In search of the right strain along [1-100] under uniaxial stress: the mean nearest-neighbour distance of AlAs (wurtzite)

Calculations with PBE, performed in GPAW, are used to locate the strain along [1-100] under uniaxial stress at which AlAs (wurtzite) has a mean nearest-neighbour distance of 2.473 Å, within 0.001 Å. Within this study, a crystal can be computed at -0.75, 0, +0.75 and +1.5 % only.

The search begins at 0 %, where the result is 2.481 Å.

It is well established that stretching a crystal usually moves its atoms apart. As the current result was too high, the setting -0.75 % was the sensible next choice, and it returned 2.474 Å. The search is complete after two runs: at -0.75 % the value is 2.474 Å, within the tolerance.